# Screening crystals of four elements for a chosen minimum direct gap

The question in this part is which of 9 crystals of four elements has a minimum direct gap of 4.4 eV, within 0.2 eV, where the minimum direct gap is calculated for one candidate at a time with HSE06@PBE in GPAW. For the structures, I used geometries that had been relaxed earlier with PBE.

The mean atomic mass of every candidate is already known and is listed in the table below.

```
candidate    structure  mean atomic mass (u)
SiGe2PbO8           P3                  42.4
Ca2YInTe5         P2_1                 102.4
Ba3ZnP2Se       P4/mmm                  88.3
GeSnTeS            R3m                  87.8
MgHfTa2O8           C2                  57.7
HfZn2SnO6           R3                  52.4
Ca2WMoO8           I-4                  40.7
Al3Ga2As3P2       Imm2                  50.7
Si3GeSn2N8          Pm                  36.2
```

For crystals of four elements, earlier results indicate that a higher mean atomic mass usually goes together with a smaller minimum direct gap. This helped in deciding which candidate to try. I started with Ca2WMoO8, and its minimum direct gap comes out as 5.4 eV. The result is too high, which points to a higher mean atomic mass. The next candidate is therefore HfZn2SnO6, with a mean atomic mass of 52.4 u, and it gives 4.3 eV. This value is sufficiently close to the target, so this crystal is the one the search was aiming for.